Screening crystals of three elements by minimum optical phonon frequency

Target: a minimum optical phonon frequency of 61.2 cm⁻¹, within 4.0 cm⁻¹. Candidates: 13 crystals of three elements. Method: r2SCAN in GPAW, one candidate per run.

For each candidate, the volume per atom from earlier calculations is as follows:

| candidate | volume per atom (Å³) |
|---|---|
| Si2GeSn (P3m1) | 24.262 |
| K2PdCl4 (P4/mmm) | 29.031 |
| Sc3GeSn (Pm-3m) | 24.994 |
| Zn3BeTe4 (P3m1) | 26.858 |
| ZnHgSe2 (P3m1) | 25.962 |
| MgAl2S4 (spinel) | 18.906 |
| CaAgAs (P-62m) | 21.457 |
| AlGa3Sb4 (P3m1) | 28.860 |
| ZnHgSe2 (P-4m2) | 25.969 |
| Si2Ge3Sn (Imm2) | 23.551 |
| Al2CdPd (Heusler) | 16.177 |
| Li2AlPd (F-43m) | 14.044 |
| Y2H2C (I-4m2) | 21.591 |

The choice draws on earlier results for crystals of three elements: there, a larger volume per atom usually comes with a lower minimum optical phonon frequency.

The search starts with CaAgAs, which gives 75.9 cm⁻¹. Above the target. Next is Si2Ge3Sn, whose volume per atom is larger at 23.551 Å³, giving 72.8 cm⁻¹. This is too high, so the next candidate has a larger volume per atom: Si2GeSn, at 24.262 Å³. It gives 61.2 cm⁻¹. This crystal fits the target, and no further candidates are needed.